This section determines the pressure that brings the lattice parameter a of MgZnF4 (I4_1/amd) to 5.0208 Å within 0.0070 Å. The calculations use PET-OMat-S in UPET 0.3.1. The setting must come from the list 0, 2.5, 5 and 7.5 GPa, as these are the only values at which a run is possible.

The search opens with a run at 5 GPa. It yields 4.9740 Å. So far the value is too low. Given that pressure usually shortens the lattice parameters, the search turns to 0 GPa, where the calculation yields 5.0429 Å. A straight line through the last two runs reaches the target at about 1.6 GPa. The nearest available setting is 2.5 GPa, and it gives 5.0071 Å. Both 0 GPa and 2.5 GPa, two adjacent settings, miss the tolerance, although their results enclose the target 5.0208 Å. The best available choice is 2.5 GPa, with 5.0071 Å. Linear interpolation between the two results gives about 1.5 GPa as the point where the target lies.